### Finding the strain along [010] under uniaxial stress that gives TaNb2VO10 (Pm) the wanted band gap

Calculations with GPAW at the PBEsol level are employed to determine the strain along [010] under uniaxial stress at which the band gap of TaNb2VO10 (Pm) equals 1.467 eV within 0.010 eV. It should be kept in mind that the available settings are limited to -2, -1, 0, +1 and +2 %.

At 0 %, the initial calculation yields 1.417 eV. The result falls short of the target, but one run alone does not reveal which way to move, so a further calculation at +2 % follows and gives 1.334 eV. On a linear estimate the target lies at about -1.2 %, and at -1 %, the nearest setting available, one obtains 1.472 eV. This lies within the tolerance, and the search ended there.

For reference, the table below lists every run discussed so far, arranged in the sequence in which it was performed.

<table>
<tr><th>strain (%)</th><th>band gap (eV)</th></tr>
<tr><td>0</td><td>1.417</td></tr>
<tr><td>2</td><td>1.334</td></tr>
<tr><td>-1</td><td>1.472</td></tr>
</table>